At which pressure does Mo4Te2SeS5 (P3m1) reach a volume per atom of 18.412 Å³, within 0.060 Å³? We answer that by running PBE+D3(BJ) calculations in GPAW. The runs are limited to 0, 1, 2, 3 and 4 GPa, with nothing in between.

First try: 0 GPa, which gives 19.021 Å³. So far the result is too high. The physics helps here: pressure lowers the volume per atom. Following that, we pick 1 GPa, which comes out at 18.682 Å³.

If you draw a straight line through the last two points, it reaches the target near 1.8 GPa. So we go to 2 GPa, the closest available, and get 18.394 Å³. That lands inside the tolerance around the target of 18.412 Å³, so we stop.

Here are all the runs from above, in the order we did them.

\begin{tabular}{lr}
\hline
pressure (GPa) & volume per atom (Å³) \\
\hline
0 & 19.021 \\
1 & 18.682 \\
2 & 18.394 \\
\hline
\end{tabular}